Finding a wanted elastic constant C33 among crystals of four elements

Find one of 15 crystals of four elements whose elastic constant C33 is 152.6 GPa, within 10.0 GPa. You compute the candidates one after another using PBE in VASP 6.6.1. Earlier calculations give the volume per atom for every candidate. We collect these values in the following table.

```
candidate	structure	volume per atom (Å³)
ScAl2InO6	P-3m1	10.937
AlSnAsSe	P4/mmm	23.028
Al4SbAsP2	P-42m	23.652
HfTaNbC3	I4mm	11.631
LuY2Ni3Sb3	P3m1	21.144
Al2GaIn2As5	R3m	25.926
Mg4NbAlO8	I-4	12.890
AlGaIn2S6	P-6m2	21.446
ZrPtRuSi2	I-4m2	15.792
Cs2Rb2PCl	R-3m	48.527
SnPbSeS	R3m	27.574
Mg2TiSiO6	R3	9.741
Ag2SnAs2S6	P-3	24.488
AlGaIn2O6	P-6m2	11.634
CsCaIBr2	P4/mmm	41.720
```

Among crystals of four elements, those with a larger volume per atom mostly have a lower elastic constant C33 in earlier results, and this guides our choice.

1. The search begins with Ag2SnAs2S6. The calculation yields an elastic constant C33 of 4.6 GPa.
2. The value is too low. Next is ZrPtRuSi2, whose volume per atom of 15.792 Å³ is smaller, and the result is 342.2 GPa.
3. Joining the last two results by a straight line, you expect the target at a volume per atom of about 20.676 Å³. You pick LuY2Ni3Sb3, at 21.144 Å³, and get 159.4 GPa.

That matches the target of 152.6 GPa, and the search ends after three runs.